Target mean nearest-neighbour distance of SiN2 (Pa-3) and the corresponding thickness of a film with (001) faces

The question is at which thickness of a film with (001) faces the mean nearest-neighbour distance of SiN2 (Pa-3) comes to 1.593 Å, within 0.001 Å. It was answered by calculations with PBEsol using VASP. No settings other than 4.4, 6.7, 8.9 and 11.1 Å can be used in the calculations.

The search was begun at 11.1 Å, where 1.595 Å was obtained.

Since the first run, at the outermost setting, gave too high a value, only one direction was left open. Accordingly, 8.9 Å was examined next, and 1.593 Å was obtained.

The search was concluded at 8.9 Å, where 1.593 Å meets the target, after two runs.